The question is at what strain along the line at right angles to a shortest lattice vector under uniaxial stress the band gap of VReSe2S2 (single layer) reaches 1.00 eV, to within 0.01 eV. It is answered by calculations with PW91 in PySCF 2.15.1. These runs used structures relaxed previously with PBE. The set-up allows -1, -0.5, 0, +0.5 and +1 % only, so any answer has to come from one of these.

Starting at -1 %, the result is 1.09 eV. Value too high on the first run, at the limit of the range. With only one side left to try, 0 % is the obvious next step. It returns 1.04 eV. Drawing a straight line through the last two points puts the target near +0.80 %. We run the nearest available setting, +1 %, and get 0.98 eV. By a linear estimate the target sits at about +0.67 %, so the next run is at the nearest available setting, +0.5 %. Result: 1.01 eV. That is near enough to 1.00 eV. Search finished after four runs.